# The biaxial strain in the (001) plane at which GaNi2Sb (Pmn2_1) reaches a chosen mean nearest-neighbour distance

For GaNi2Sb (Pmn2_1), the mean nearest-neighbour distance is to be brought to 2.4463 Å, within 0.0020 Å, by choosing the biaxial strain in the (001) plane. Calculations with PET-MAD-S 1.6 in UPET 0.3.1 at different settings settle the question. Here the available settings are 0, +1.2, +2.4 and +3.6 %, and results exist for no others.

At +3.6 %, the first run gives a value of 2.4606 Å. The result up to now is too high. It is known that stretching a crystal usually moves its atoms apart, so the setting should be changed in that sense, and we therefore try +2.4 %, obtaining 2.4464 Å. With this result inside the tolerance, the search is finished.